We want the pressure at which AuPd2 (Cmcm) has a lattice parameter b of 11.787 Å, give or take 0.008 Å. The runs below use PBEsol in VASP. The choice is limited to 0, 2, 4 and 8 GPa, so any answer has to be one of those.

Starting at 0 GPa, the run gives 11.868 Å. At this point the result is too high. The physics helps here: pressure usually shortens the lattice parameters. So 4 GPa is the sensible next step, and it returns 11.785 Å. That meets the target within the tolerance, and the search ends here. Between the runs, 11.787 Å itself would be hit at around 3.90 GPa.